Target: a density of 3.06 g/cm³ for SiC (wurtzite), within 0.01 g/cm³. To get there, the biaxial strain in the (0001) plane is changed and each run is calculated in Quantum ESPRESSO 7.5 with PBEsol. Runs can be done only at 0, +1, +2 and +3 %.

The first setting tried is 0 %, which gives 3.22 g/cm³. So far the value is too high. Known from physics: stretching a crystal usually lowers its density. Next run uses +2 % and gives 3.11 g/cm³. Drawing a straight line through the two latest results points to roughly +2.9 %. At +3 %, the nearest setting, the value is 3.05 g/cm³. Target reached, and the search ends after three runs.